Screening of crystals that contain tellurium for a target density

It is to be found which of 12 crystals that contain tellurium reaches a density of 6.409 g/cm³ to within 0.100 g/cm³. For this, rev-vdW-DF2 calculations in VASP 6.6.1 are run on one candidate at a time. Known values of the mean atomic mass are available for every candidate, as listed here.

```
candidate          mean atomic mass (u)
HgPb3Te4 (R3m)                   166.57
ScGaGe2Te5 (R3m)                  99.77
W3MoTe8 (Pmm2)                   139.02
HfPdTe4 (P-3m1)                  132.55
NbWTe4 (Cm)                      131.19
Ge2Sn2Te3Se (Pm)                 105.56
MoTeS (P3m1)                      85.20
SiTe2 (Ibam)                      94.43
CdSnTeSe (Pmn2_1)                109.42
PtSnTe4 (P2/m)                   137.36
CuTe (rock salt)                  95.57
In2GeTe4 (R-3m)                  116.10
```

For crystals that contain tellurium, it is known from earlier results that a higher mean atomic mass mostly goes with a higher density. Candidates are chosen with this in mind.

A first calculation was made for CdSnTeSe, giving 6.078 g/cm³. The value is too low. The search moves to a higher mean atomic mass. For In2GeTe4, with 116.10 u, the result is 6.399 g/cm³. The result matches the target, 6.409 g/cm³, and this crystal is accepted. The search is completed after two runs.